## Strain along [0001] under uniaxial stress as a route to a target uniaxial stress in Si6Ge5Sn (P3m1)

To find the strain along [0001] under uniaxial stress that brings the uniaxial stress of Si6Ge5Sn (P3m1) to 2.5 GPa within 0.3 GPa, runs with PET-OMat-S in UPET 0.3.1 are made at several settings. Runs could be performed at -2, -1, +1 and +2 % and at no other settings.

To begin with, a run at -2 % gives -2.7 GPa. The value so far was too low. Since more stretching needs more tensile stress, the next run moved to +1 %, which gave 1.3 GPa. By a linear estimate from the last two runs, the target lies at about +1.9 %. At +2 %, the nearest setting available, the value is 2.6 GPa. The result falls within the tolerance, which concluded the search.